Calculations with PBE+D3(BJ) in VASP 6.6.1 are used to find a suitable biaxial strain in the (0001) plane for WSeS (P-3m1). The target is a volume per atom of 18.718 Å³. The tolerance is 0.060 Å³. The available settings are limited to -2, -1, 0, +1 and +2 %.

Run one uses 0 %. It yields 18.604 Å³. The value so far is too low. Since stretching a crystal usually gives it more volume, the next setting is taken from the side this points to. That setting is +1 %. It gives 18.913 Å³. Between 0 % and +1 % there is no further setting to try. The target of 18.718 Å³ falls between their two results, but both miss the tolerance. The best available setting is 0 %, which gives 18.604 Å³. A linear estimate puts the target at roughly +0.4 %.